## A search by formation energy among crystals that contain tellurium

Search among 13 crystals that contain tellurium for a formation energy of -1.4145 eV/atom, within 0.0400 eV/atom. Each formation energy is calculated separately, with PBE in CP2K 2026.2. The mean atomic mass of each candidate is already known:

```
candidate      structure  mean atomic mass (u)
Li3AsTe4           I-42m                 75.77
Ag2As2TeSe2S3         Cm                 74.73
WTeO6              Fm-3m                 50.93
ZnCd3HgTe5           R3m                124.12
CdPb3Te2S2        P4/mmm                131.67
Li3NbTe2S2          Cmm2                 54.13
SnBi2Te4           I-4m2                149.58
Li3SbTe4           I-42m                 81.62
Na4TeO5              P-1                 29.96
GeBi2Te2Se2        I-4m2                129.10
Zn5Te3Se2            R3m                 86.76
Ge2SnTe2Se          P3m1                 99.69
Li3PTe4            I-42m                 70.27
```

The choice rests on earlier results for crystals that contain tellurium. In these, the mean atomic mass and the formation energy mostly rise together.

1. First candidate: Ge2SnTe2Se, giving -0.2130 eV/atom.
2. Since the result is too high, the next candidate has a lower mean atomic mass. This is Na4TeO5, with 29.96 u. Its result: -1.4226 eV/atom.

This is the crystal that was sought.